To find the pressure at which Mn2CoNi (Pmmm) attains a volume per atom of 10.40 Å³, within 0.03 Å³, we performed a series of PBEsol calculations with SIESTA. Since runs are possible only at 0, 4, 8 and 12 GPa, the answer is restricted to these values.

The first calculation, at 0 GPa, gives 10.59 Å³. It is known that pressure lowers the volume per atom. As the current result was too high, this pointed to 8 GPa as the next setting, and the run there gave 10.21 Å³. Drawing a straight line through the last two points suggests that the target is reached at roughly 4.0 GPa. At the nearest available setting, 4 GPa, the calculation yields 10.40 Å³. The result is thus within the tolerance, and the search concluded after three runs in total.

The following table reports each of these runs in turn, following the order in which they were performed.

```
pressure (GPa)  volume per atom (Å³)
0                              10.59
8                              10.21
4                              10.40
```